Search among crystals that contain oxygen for a target maximum atomic orbital moment

Calculations with r2SCAN+SOC in VASP 6.6.1 are made for one candidate at a time to find which of 12 crystals that contain oxygen has a maximum atomic orbital moment of 0.341 μB to within 0.010 μB. Structures used here come from an earlier relaxation with PBEsol. Earlier calculations give the following values of maximum atomic spin moment for the candidates.

| candidate | structure | max. spin moment of an atom (μB) |
|---|---|---|
| NiO | R-3m | 1.5 |
| GdLuO3 | P3m1 | 6.7 |
| GdNbO4 | I4_1/a | 6.7 |
| VSnO2 | R-3m | 1.8 |
| CeCu2BiSe2O2 | P4mm | 0.8 |
| NdCu2BiSe2O2 | P4mm | 2.8 |
| VCuO2 | P6_3/mmc | 1.6 |
| VPbO2 | R-3m | 1.7 |
| CdCoO2 | P4/mmm | 2.7 |
| Pr2TeO2 | P-3m1 | 1.9 |
| FeO | I4/mmm | 3.6 |
| Gd2CuO4 | I4/mmm | 6.7 |

For crystals that contain oxygen, earlier results link a larger maximum atomic spin moment to a mostly smaller maximum atomic orbital moment. The next candidate is chosen on that basis.

Starting with CdCoO2, the calculated maximum atomic orbital moment is 0.030 μB. Too low. Moving to a smaller maximum atomic spin moment, NiO (1.5 μB) is calculated and yields 0.077 μB. The result is too low. CeCu2BiSe2O2, with a smaller maximum atomic spin moment (0.8 μB), follows and gives 0.337 μB. This is the crystal that was looked for, and the search ends.